Finding the biaxial strain in the (0001) plane that gives Pb4Te2SeS (R3m) a target volume per atom

At which biaxial strain in the (0001) plane does the volume per atom of Pb4Te2SeS (R3m) come to 30.17 Å³, within 0.04 Å³? Calculations with LDA in SIESTA answer the question. A run is possible at 0, +1, +2 and +3 %, and at no setting in between or beyond.

Starting at +1 %, the calculation gives 29.95 Å³.

The current value is too low, and stretching a crystal usually gives it more volume. The search therefore continues with +2 %, where it finds 30.19 Å³. This lies within the tolerance, so the search stops.